The Fermi velocity of Cu (fcc) is to reach 11.130 ×10⁵ m/s within 0.008 ×10⁵ m/s. The pressure needed is found by calculations with PBE+D3(BJ) in GPAW. The available settings are limited to 0, 2.5, 5, 7.5 and 10 GPa.

Run 1 at 0 GPa: 11.040 ×10⁵ m/s.

Since the first run, at an extreme setting, fell short, the remaining candidates all lie on one side. 2.5 GPa gives 11.083 ×10⁵ m/s.

By a straight line through the last two runs, the target lies at about 5.2 GPa. Run at 5 GPa, the nearest available: 11.125 ×10⁵ m/s.

That matches 11.130 ×10⁵ m/s within tolerance, and the search stops here, after three runs.